### Dependence of the density of Ta3WC2N2 (Cm) on the biaxial strain in the (100) plane

This section determines the biaxial strain in the (100) plane that brings the density of Ta3WC2N2 (Cm) to 14.895 g/cm³, to within 0.060 g/cm³, using PBEsol as implemented in CP2K. Calculations are available only at the settings -2.4, -1.2, 0, +1.2 and +2.4 %.

The search begins at -2.4 %, where the result is 15.797 g/cm³.

It is established that stretching a crystal usually lowers its density. Since the value so far is too high, the search moved to -1.2 %, where the calculation gave 15.480 g/cm³.

A linear estimate from the last two results places the target near +1.0 %. The closest setting that can be used is +1.2 %, and it yields 14.867 g/cm³.

This meets the target of 14.895 g/cm³ within the tolerance, and the search concludes after three runs.